**Finding a wanted elastic constant C13 among crystals that contain tin**

Calculations with SevenNet-0 in SevenNet are run on 13 crystals that contain tin, one after the other, until one has an elastic constant C13 of 100 GPa within 3 GPa.

The volume per atom of each candidate is known from earlier calculations:

| candidate | structure | volume per atom (Å³) |
|---|---|---|
| Mg2SiSnAs4 | I-4 | 26.30 |
| CuAgHgSnTe4 | I-4 | 32.98 |
| RbKSn2O3 | R-3m | 23.39 |
| V2GeSn | R3m | 19.44 |
| Co3NiSiSn | P3m1 | 12.26 |
| SiSn3 | P-4m2 | 31.73 |
| CaSnO3 | R-3 | 13.86 |
| ZrHfSnSe6 | P3m1 | 24.89 |
| Si2Ge3Sn3 | P3m1 | 27.34 |
| PdRuSn8 | I-4c2 | 24.15 |
| Si2Ge3Sn | I-4m2 | 24.10 |
| Ba2RuSnO6 | P4/mmm | 14.15 |
| NbFe6Sn6 | P6/mmm | 16.83 |

Earlier results for crystals that contain tin show that those with a larger volume per atom mostly have a lower elastic constant C13. This guides the choice.

A first calculation on ZrHfSnSe6 gives 51 GPa. The result falls short of the target. We move to Ba2RuSnO6, with a smaller volume per atom of 14.15 Å³, and get 98 GPa. This is the crystal sought. The search ends after two runs.